Our question concerns Al2BiP (P3m1): what biaxial strain in the (11-20) plane brings its mean nearest-neighbour distance to 2.4956 Å, give or take 0.0008 Å? To find out, we run SevenNet-0 calculations in SevenNet 0.13.0. For this task, the runs have been set up at 0, +0.8, +1.6 and +2.4 % and at no other settings.

A first run at 0 % gives a value of 2.4905 Å. Since the value is too low and stretching a crystal usually moves its atoms apart, there is no need to test settings on the other side. The next run, at +1.6 %, produces 2.5011 Å. The linear estimate based on the last two runs is about +0.77 %. Since +0.8 % is the nearest setting we have, we run there and find 2.4954 Å. That is close enough to the target of 2.4956 Å, and the search stops after three runs.